We search among 10 films that contain aluminium for one with an ionisation energy of 4.970 eV within 0.040 eV, computing one candidate at a time with LDA in GPAW.

Earlier calculations give the band gap for every candidate, as the following table shows.

| candidate | crystal structure | film | band gap (eV) |
|---|---|---|---|
| Al2AsP(11-20) | P3m1 | 3.9 Å | 2.03 |
| NbAlO4(010) | Cmmm | 12.9 Å | 1.53 |
| ScAlN2(11-20) | P-6m2 | 7.0 Å | 1.12 |
| Al2InAs3(100) | I-4m2 | 4.1 Å | 1.56 |
| AlInCu2O4(010) | C2/m | 4.5 Å | 0.49 |
| AlInSbAs(11-20) | P3m1 | 6.4 Å | 0.39 |
| AlSb(110) | zinc blende | 19.5 Å | 0.59 |
| Al4As3N(10-10) | – | 14 Å, N at the surface | 0.96 |
| AlGaInAs3(11-20) | P3m1 | 8.1 Å | 1.02 |
| AlInAsP(11-20) | R3m | 4.0 Å | 1.79 |

Among films that contain aluminium, a larger band gap mostly goes with a higher ionisation energy, according to earlier results. We use this to pick the next candidate.

For AlGaInAs3(11-20), the first candidate, we obtain an ionisation energy of 5.288 eV.

This is too high, so we take a crystal with a smaller band gap next: AlSb(110), whose band gap is 0.59 eV. It gives 5.032 eV.

From a linear estimate through the last two points, the target lies at a band gap of about 0.49 eV. AlInCu2O4(010), at 0.49 eV, comes closest and returns 4.979 eV.

With its value inside the tolerance around the target of 4.970 eV, this crystal completes the search after three runs.